At what biaxial strain in the (001) plane does the in-plane stress of LaTaO4 (Pbca) reach −6.79 GPa, within 0.80 GPa? Calculations with PBEsol in the unnamed plane-wave code answer this question. Calculations can be run only at the settings -2.4, -1.2, +1.2 and +2.4 %.

A first calculation at −2.4 % gives −8.36 GPa. The value so far is too low. It is known that more stretching needs more tensile stress. The next setting is therefore −1.2 %, on the side this points to. It gives −4.16 GPa. The settings −2.4 % and −1.2 % are neighbours in the list of those available. The target of −6.79 GPa lies between their results. Neither result falls within the tolerance. The closer of the two is −2.4 %, with −8.36 GPa. A straight line between the two results reaches the target at about −2.0 %.